Which of 9 point defects in crystals that contain bismuth has a maximum gap near the Fermi level of 0.647 eV, within 0.080 eV? The search answers this by calculating one candidate at a time with PBEsol in Quantum ESPRESSO.

The table shows the distance to the site's neighbours for each candidate. These values were obtained in earlier calculations.

| candidate | crystal structure | defect | mean distance to neighbours (Å) |
|---|---|---|---|
| SiBi12O20 | I23 | N-doped, cell of 33 atoms | 2.246 |
| AlBiO3 | R3c | 25% Sn | 2.055 |
| Si3Bi2O9 | P6_3/m | Sb-doped, cell of 28 atoms | 2.044 |
| Na3BiO4 | Cmmm | 6.25% N, −0.8% biaxial strain in the (001) plane | 2.384 |
| Sc2Ni2BiSb | R3m | 25% Se | 2.582 |
| Al4Bi2O9 | Pbam | F-doped, cell of 30 atoms | 1.863 |
| Bi2SeO2 | I4/mmm | N-doped, cell of 25 atoms | 2.255 |
| Bi2SO2 | I4/mmm | N-doped, cell of 25 atoms | 2.242 |
| Ba2TaBiO6 | R-3 | K-doped, cell of 30 atoms | 2.987 |

Among point defects in crystals that contain bismuth, a larger distance to the site's neighbours mostly goes with a smaller maximum gap near the Fermi level. The search uses this to pick candidates.

The first run is for F-doped Al4Bi2O9. It gives 2.196 eV.

The target is lower than this. A larger distance to the site's neighbours is needed. N-doped Bi2SeO2, with 2.255 Å, yields 0.625 eV.

The result matches the target of 0.647 eV within the tolerance. The search ends with this crystal.